Screening crystals that contain hafnium for a target density

Target: a density of 13.2 g/cm³, within 0.1 g/cm³. Candidates: 11 crystals that contain hafnium. Method: CHGNet 0.3.0 in the chgnet package, one candidate at a time. For all candidates, the mean atomic mass is known in advance:

| candidate | structure | mean atomic mass (u) |
|---|---|---|
| ZrHfO4 | Pmmn | 55.62 |
| BaNaHfBiO6 | F-43m | 64.38 |
| HfMn6Sn6 | P6/mmm | 93.88 |
| Zr5HfN6 | C2/m | 59.89 |
| Hf2CN | Pm | 95.75 |
| ZrHfO4 | I-4m2 | 55.62 |
| HfSO | half-Heusler | 75.52 |
| HfVO4 | I-4m2 | 48.90 |
| BaHf2SnO6 | Pmm2 | 70.90 |
| Hf2TiGeO8 | P-42m | 50.46 |
| Hf2WSiO8 | P2 | 58.07 |

Among crystals that contain hafnium, a higher mean atomic mass mostly goes with a higher density. Earlier results show this, and the search uses it. Candidate 1 is BaHf2SnO6, with a result of 8.0 g/cm³. This falls short. The next candidate, Hf2CN, has a higher mean atomic mass of 95.75 u. Its result is 13.1 g/cm³. The search is complete. This is the crystal it was looking for.